**Mg2SeS (P-4m2): finding the strain along [001] under uniaxial stress that gives the wanted transverse strain**

We want the transverse strain of Mg2SeS (P-4m2) to be -0.63 %, give or take 0.06 %. The setting we change is the strain along [001] under uniaxial stress. Each run is a SevenNet-l3i5 calculation in SevenNet 0.13.0. Pick from -1.6, -0.8, +0.8 and +1.6 %. Those are the only settings we can run.

Our first setting is +0.8 %. It gives -0.32 %. With the value too high, we look to what we know: a crystal that is stretched in one direction usually shrinks across it. This points to +1.6 %, which gives -0.63 %. That is within the tolerance, so the search stops here.